# Finding a target effective hole mass among crystals of three elements

We search 12 crystals of three elements for an effective hole mass of 0.40 mₑ, within 0.02 mₑ, running RPBE in PySCF 2.15.1 on a single candidate at each step. The crystal structures come from a prior relaxation with PBEsol.

Earlier calculations provide the following values of the minimum direct gap for the candidates.

```
candidate                  minimum direct gap (eV)
TiSnO3 (cubic perovskite)                      1.1
Al3SbAs2 (P3m1)                                0.7
CaPbTe2 (R-3m)                                 1.5
TiCdN2 (R-3m)                                  1.2
Sc5GaN6 (P2/m)                                 0.4
BiSbTe3 (Pnma)                                 0.4
Cd2PbS3 (Cc)                                   2.1
PbTiO3 (cubic perovskite)                      1.6
Al4AsP3 (R3m)                                  2.4
LiAgCl2 (P4/mmm)                               3.9
BaCa2S3 (P-3m1)                                2.8
ZrSn3C4 (P-43m)                                2.2
```

Earlier results for crystals of three elements show that those with a larger minimum direct gap mostly have a larger effective hole mass. This guides the choice of the next candidate.

First, we calculate ZrSn3C4 and obtain 0.73 mₑ. Since the value is too high, the next choice is Al3SbAs2, with a smaller minimum direct gap of 0.7 eV. The calculation returns 0.24 mₑ. A straight line through the last two results puts the target at a minimum direct gap of about 1.2 eV. Of the remaining candidates, TiCdN2 comes nearest (1.2 eV) and gives 0.33 mₑ. From a straight line through the two latest points, the target lies at a minimum direct gap of about 1.6 eV. Among the rest, PbTiO3 with 1.6 eV is closest. It returns 0.41 mₑ. The search therefore ends with this crystal as the one sought.